# Share of Co replaced by Rh needed for the target density of AlCo (CsCl type)

At which share of Co replaced by Rh does the density of AlCo (CsCl type) come to 6.4 g/cm³, within 0.1 g/cm³? We answer this with PBEsol calculations in Quantum ESPRESSO 7.5. Calculations can be run at 0, 33.3, 66.7 and 100 % and at no other settings.

We start at 66.7 % and obtain 7.6 g/cm³.

The value is too high, but a single run cannot tell which way to move. At 100 % we get 8.2 g/cm³.

A straight line through the last two runs reaches the target at about 0 %. The nearest available setting, 0 %, gives 6.4 g/cm³.

That lies within tolerance of the target of 6.4 g/cm³. The search ends after three runs.